Finding the biaxial strain in the (11-20) plane that gives Nb5N6 (P6_3/mcm) a target volume per atom

For Nb5N6 (P6_3/mcm), the volume per atom should come to 11.842 Å³, within 0.030 Å³. Calculations with PET-OMat-S in UPET determine the biaxial strain in the (11-20) plane needed. Calculations are available only at the following settings: -1.5, 0, +1.5 and +3 %.

At 0 %, the result is 11.393 Å³.

So far the result is too low. It is known that stretching a crystal usually gives it more volume. The search therefore continues with +3 % and obtains 11.827 Å³.

With this value inside the tolerance, no further runs are needed.